Candidates among films that contain aluminium for a required band gap

Among 16 films that contain aluminium, the one with a band gap of 1.12 eV, within 0.06 eV, was sought. The band gap was calculated for one candidate at a time with PBEsol in VASP 6.6.1.

The candidates are listed below together with their mean nearest-neighbour distance, as determined in earlier calculations.

| candidate | crystal structure | film | mean nearest-neighbour distance (Å) |
|---|---|---|---|
| AlAs(110) | zinc blende | 14.1 Å | 2.45 |
| AlInCu2O4(11-20) | R-3m | 6.1 Å | 1.86 |
| ScAlN2(110) | P4/mmm | 12.9 Å | 2.09 |
| AlAg3(100) | Pmmn | 4.6 Å | 2.76 |
| AlGaO3(11-20) | R-3 | 9.8 Å | 1.85 |
| Be5Al3Tl2B5(110) | – | 9 Å, Tl at the surface | 2.12 |
| Al3Ni2Ru(100) | Cmmm | 6.1 Å | 2.47 |
| NbAlRu2(110) | Heusler | 4.3 Å | 2.51 |
| AlGa2P2N(100) | Imm2 | 7.2 Å | 2.11 |
| Al2NiCu(110) | P4/mmm | 4.1 Å | 2.46 |
| Al4GaAs2P3(11-20) | R3m | 7.9 Å | 2.37 |
| ScAl2InN4(110) | Imma | 6.5 Å | 2.08 |
| MgAl4(010) | P-1 | 18.8 Å | 2.80 |
| Al3GaBiAs3(11-20) | R3m | 8.3 Å | 2.48 |
| Al3Cu4(100) | C2/m | 8.4 Å | 2.49 |
| Al2PN(11-20) | P3m1 | 6.9 Å | 1.96 |

In the search, use was made of the tendency, seen in earlier results for films that contain aluminium, of a larger mean nearest-neighbour distance to go mostly with a smaller band gap.

For Al3Cu4(100), the first candidate, the calculation gave 0.00 eV. A crystal with a smaller mean nearest-neighbour distance was needed after this low value, and Al2PN(11-20), at 1.96 Å, was calculated, giving 1.48 eV. According to a linear estimate, a mean nearest-neighbour distance of about 2.09 Å is required. The nearest candidate left is ScAlN2(110), at 2.09 Å, which gave 1.14 eV. Since the result corresponds to the target of 1.12 eV, this crystal was taken as the one sought.